Calculations with PBEsol in VASP seek the biaxial strain in the (100) plane at which the maximum zone-centre phonon frequency without LO shift of MgWO4 (P2/c) equals 893.8 cm⁻¹, within 0.6 cm⁻¹. Calculations are available only at -0.8, 0, +0.8 and +1.6 %.

The first run, at 0 %, gives 901.7 cm⁻¹.

This is too high. One run does not show which way to go. A second run is made at -0.8 %. It gives 905.0 cm⁻¹.

A linear estimate from the last two runs puts the target near +1.92 %. The closest setting is +1.6 %, which gives 893.9 cm⁻¹.

This is close enough to the target. The search took three runs in all.